# Fe2CoCu (P2/m): adjusting biaxial strain in the (001) plane to obtain a required density

For Fe2CoCu (P2/m), the question is which biaxial strain in the (001) plane yields a density of 8.26 g/cm³, within 0.02 g/cm³. The answer is sought through EAM calculations performed with LAMMPS 22 Jul 2025. The runs were restricted to 0, +1.2, +2.4 and +3.6 %, and no other settings can be evaluated.

A first calculation is made at 0 %, with the result 8.39 g/cm³.

At this stage the result is too high. It is known that stretching a crystal usually lowers its density. The search therefore moves to +1.2 %, where the value is 8.26 g/cm³.

The value is sufficiently close to the target of 8.26 g/cm³, and the search is complete after two runs.